Exercise: at which pressure does the maximum zone-centre phonon frequency without LO shift of Al2GaInN4 (P-42m) reach 670 cm⁻¹, within 2 cm⁻¹? We answer this with calculations using PBE in VASP 6.6.1. Calculations are available only at 0, 2.5, 5 and 7.5 GPa.

The first run is at 0 GPa. It gives 654 cm⁻¹. Since the first run sits at the end of the range and gives a value that is too low, only one direction is open. We try 5 GPa. This gives 675 cm⁻¹.

The target falls between the values at 0 GPa and 5 GPa. The next setting, 2.5 GPa, lies between them. It gives 664 cm⁻¹. The answer is that no available setting works. The target 670 cm⁻¹ lies between the results of the neighbours 2.5 GPa and 5 GPa, and both are outside the tolerance. The closest is 5 GPa, giving 675 cm⁻¹. A straight line through the two results reaches the target near 3.9 GPa.